## Which strain along [111] under uniaxial stress gives AlFeCo2 (Heusler) the wanted volume per atom

I want the strain along [111] under uniaxial stress at which AlFeCo2 (Heusler) has a volume per atom of 11.43 Å³, to within 0.01 Å³. To find it, I run r2SCAN calculations in the unnamed plane-wave code. Only the following settings can be computed: -1.5, -0.75, 0, +0.75 and +1.5 %.

At 0 % I obtain 11.33 Å³. +0.75 % is the next setting I try, because the value is too low and stretching a crystal usually gives it more volume. It yields 11.38 Å³. I draw a straight line through the last two results. It meets the target near +1.50 %, so I run at +1.5 %, the closest setting, and get 11.43 Å³. The result lies within the tolerance, and I end the search.

The following table gathers the runs in sequence, from the first to the last.

```
strain (%)  volume per atom (Å³)
0                          11.33
0.75                       11.38
1.5                        11.43
```